This search goes through 14 crystals that contain lutetium looking for a basal-plane Drude plasma energy of 4.68 eV (tolerance 0.20 eV). Each candidate is calculated on its own, using PBEsol in the unnamed code.

From earlier calculations we already know the volume per atom for every candidate. Here they are:

| candidate | structure | volume per atom (Å³) |
|---|---|---|
| Lu3N2 | R-3m | 16.1 |
| Lu3Sb2S | P-3m1 | 24.1 |
| LuRu2Si2 | I4/mmm | 15.9 |
| LuB2 | P6/mmm | 10.9 |
| LuAuSn | P6_3mc | 22.1 |
| LuNi2B2C | I4/mmm | 10.2 |
| LuZrN2 | R-3m | 12.3 |
| LuC2 | I4/mmm | 12.3 |
| LuPdGe | P6_3mc | 18.3 |
| Lu2Y2O | P4/mmm | 22.3 |
| LuCu2Si2 | I4/mmm | 14.8 |
| LuAuGe | P6_3mc | 19.5 |
| LuCdGe | P6_3mc | 20.4 |
| LuAu2 | I4/mmm | 19.3 |

For crystals that contain lutetium, past results show volume per atom and basal-plane Drude plasma energy mostly moving in opposite directions: a larger volume per atom, a lower basal-plane Drude plasma energy. That steers the search.

The first run is LuAuGe, giving 1.88 eV.

That falls short. Trying a smaller volume per atom with LuNi2B2C (10.2 Å³) gives 4.75 eV.

LuNi2B2C meets the target with 4.75 eV, after two runs.